We asked at which biaxial strain in the (001) plane the maximum zone-centre phonon frequency without LO shift of Al2O3 (C2/m) reaches 817.17 cm⁻¹, to within 0.90 cm⁻¹, and answered this with PBEsol calculations in VASP 6.6.1. Only the settings 0, +1, +2 and +3 % are accessible in these calculations.

A first run at +1 % gives 815.06 cm⁻¹. This is too low, and a single run does not show in which direction to move, so a second run was made at 0 %. It gives 819.47 cm⁻¹. Settings 0 % and +1 % are adjacent, and their results enclose the target of 817.17 cm⁻¹. Neither is close enough, however. The best available choice is +1 %, which gives 815.06 cm⁻¹. Drawing a straight line between the two results, one would expect the target near +0.5 %.